To determine the strain along [110] under uniaxial stress at which CrWN (P4/nmm) attains a density of 12.91 g/cm³, within 0.01 g/cm³, a series of PET-OMat-S calculations was carried out in UPET 0.3.1. Calculations are available only at -1, 0, +1 and +2 %, so the search is confined to these settings.

The search begins at +2 %, where the value is 12.71 g/cm³.

Because stretching a crystal usually lowers its density, a result that is too low points to the side of the range where +1 % lies, and the run at that setting gave 12.79 g/cm³.

Since the change was in the right direction but too small, a run at 0 % follows, which gives 12.87 g/cm³.

A further step in the same direction, to -1 %, yields 12.94 g/cm³.

The search thus closes without a match. The results at -1 % and 0 % lie on either side of the target of 12.91 g/cm³, with -1 % the nearer at 12.94 g/cm³, but neither is within the tolerance. Joining the two results by a straight line puts the target at approximately -0.6 %.